**How to find the biaxial strain in the (111) plane that gives TiZnIr2 (Heusler) a wanted density**

Our question is simple to state: what biaxial strain in the (111) plane brings the density of TiZnIr2 (Heusler) to 14.92 g/cm³, to within 0.02 g/cm³? Calculations with PET-OMAD-S in UPET will tell us. Runs are available at -2.4, -1.6, -0.8 and 0 % and at no other settings.

Starting at -1.6 %, the calculation returns 15.23 g/cm³.
The value so far is too high. We know that stretching a crystal usually lowers its density, so the next setting to try is 0 %. It gives 14.92 g/cm³.
That is within the tolerance, and no further runs are needed.